**Which shear strain between [1-100] and [11-20] gives SiC (P6_3mc) the minimum direct gap we want**

Here's the question. At what shear strain between [1-100] and [11-20] does the minimum direct gap of SiC (P6_3mc) reach 4.55 eV, within 0.01 eV? We answer it with DD-r2SCANH calculations in VASP 6.6.1. We didn't relax the structures in this step. They'd been relaxed with HSE06 before. The choices are 0, +1.5, +3 and +4.5 %. Those are the only settings we can run.

We start at 0 %. That gives 4.69 eV.

The first run used the extreme setting. Its value came out too high. That leaves one direction. We try +1.5 % and get 4.63 eV.

The straight line through the last two results reaches the target near +3.5 %. So next is +3 %, the closest we have. That gives 4.56 eV.

That is close enough to 4.55 eV. The search is done after three runs.